## Finding the pressure that gives Ta2NbCo9 (P-3m1) a chosen lattice parameter a

Goal: a lattice parameter a of 5.034 Å for Ta2NbCo9 (P-3m1), within 0.003 Å, by choosing the pressure. Method: r2SCAN, run in VASP 6.6.1. Runs are available only at 0, 2.5, 5, 7.5 and 10 GPa.

First run: at 2.5 GPa, the result is 5.078 Å.
At this point the value is too high. A known fact helps here: pressure usually shortens the lattice parameters. It points the search toward 7.5 GPa. The value for 7.5 GPa is 5.048 Å.
A straight line through the last two runs reaches the target at about 9.8 GPa. The nearest available setting is 10 GPa. It gives 5.034 Å.
The target was 5.034 Å. This result lies within the tolerance, so we stop after three runs.